# A crystal with the wanted Young's modulus among crystals that contain molybdenum

The question was which of 10 crystals that contain molybdenum has a Young's modulus of 118.74 GPa, within 8.00 GPa. I calculated the Young's modulus one candidate at a time with PET-MAD-S 1.6 in UPET. Here is the formation energy for each candidate, taken from earlier calculations:

```
candidate  structure  formation energy (eV/atom)
TaMoC2           R3m                       0.095
Ta3Mo5          Pmmm                      −0.110
WMoSiGe3        Amm2                      −0.061
RhMo3          Pm-3n                      −0.026
NbMo3C2N2       Pmm2                      −0.539
ZrWMoN3       Cmc2_1                      −0.800
WMoBiP3           Cm                      −0.099
Ti3MoC4       I4/mmm                      −0.835
TaW2Mo2C5       P3m1                      −0.247
TaNbMoP3        P3m1                      −0.918
```

Among crystals that contain molybdenum, a higher formation energy has mostly gone with a lower Young's modulus in earlier results. That steered which candidate I picked next. Starting with RhMo3, I got a Young's modulus of 250.30 GPa. That is too high, so the next candidate needed a higher formation energy: TaMoC2, with 0.095 eV/atom. It gave 113.24 GPa. Since this is within the tolerance, this crystal is the answer, found after two runs.